# Finding the biaxial strain in the (001) plane at which Ge2SiN4 (P2_1/m) reaches a set minimum direct gap

The task is to find the biaxial strain in the (001) plane at which Ge2SiN4 (P2_1/m) has a minimum direct gap of 2.879 eV, within 0.020 eV. The runs use PBE in VASP 6.6.1. Only the following settings are available: -3, -1.5, 0, +1.5 and +3 %.

A first calculation at +1.5 % yields 2.567 eV. Too low so far. A second run at 0 %, needed to see the direction, gives 2.721 eV. Drawing a straight line through the last two results puts the target at about -1.5 %, so -1.5 % is run next and gives 2.828 eV. Right direction, too short a step: -3 % is tried next and gives 2.880 eV. The search therefore ends here, after four runs, with a result close enough to 2.879 eV. An interpolation between the runs puts exactly 2.879 eV at about -2.97 %.